Target: mean nearest-neighbour distance of 2.53 Å, tolerance 0.02 Å, among 12 crystals that contain gallium. Mean nearest-neighbour distance is computed per candidate, using PBEsol in VASP. Available beforehand: mean atomic mass for every candidate.

```
candidate             mean atomic mass (u)
Zn4GaCuO6 (P2/m)                      40.9
Ga2BiAs (R3m)                        105.8
AlGaSe3 (Pmn2_1)                      66.7
Sr4AlGa3Si4H4 (P3m1)                  43.9
TiGaN2 (P4/mmm)                       36.4
AlGaPt (R-3m)                         97.3
AlGaIn2P4 (P-42m)                     56.3
Ga4CdSb4Se (R3m)                      95.7
GaIr2Ge (P2_1/c)                     131.7
ZnGa2S4 (spinel)                      47.6
Ga2Cd4AgAuO8 (C2)                     63.9
GaAs (rock salt)                      72.3
```

Earlier results on crystals that contain gallium show a trend: where mean atomic mass is higher, mean nearest-neighbour distance is mostly larger. Candidates are chosen with this in mind.

Sr4AlGa3Si4H4 is run first and gives 2.10 Å.

The result is below target, so AlGaPt, with a higher mean atomic mass of 97.3 u, is next. It gives 2.54 Å.

That matches the target of 2.53 Å, so this crystal is the answer. Search closed after two runs.